Using MACE-MPA-0 in MACE, candidates from 10 crystals of space group R-3m are calculated in turn to find a Debye temperature of 119 K, within 20 K. Earlier calculations give the mean nearest-neighbour distance of every candidate:

```
candidate  mean nearest-neighbour distance (Å)
LiMnS2                                  2.4808
TiTaB2                                  2.2732
Sn2Se3S                                 2.6906
ZrSn3S8                                 2.5956
Cs4TeS                                  3.6254
Ni3PtSi8                                2.3566
LiAsO2                                  2.2130
TaW2B6                                  1.9623
Sn2Te3S                                 2.8348
CuRu                                    2.6434
```

In crystals of space group R-3m, mean nearest-neighbour distance is a useful guide, since earlier results mostly pair a larger mean nearest-neighbour distance with a lower Debye temperature. A first calculation for CuRu gives 388 K. That is too high, so the next candidate should have a larger mean nearest-neighbour distance: Cs4TeS, with 3.6254 Å, which gives 113 K. Found after two runs: this crystal is within the tolerance of the target value.